Finding the strain along [100] under uniaxial stress that gives TaNO (P2_1/c) a chosen minimum direct gap

For TaNO (P2_1/c), we look for the strain along [100] under uniaxial stress that gives a minimum direct gap of 2.16 eV, to within 0.01 eV. Each run is a PBE calculation in GPAW 26.7.0. We can carry out runs at 0, +1, +2 and +3 % and at no other settings.

The search opens with a run at +1 %, which gives 2.20 eV.

This is too high, and a single run does not tell us which way to go. A second run at +2 % gives 2.23 eV.

Drawing a straight line through the last two results, we expect the target at roughly -0.3 %. We run at 0 %, the closest available setting, and obtain 2.16 eV.

This result lies within the tolerance, which completes the search.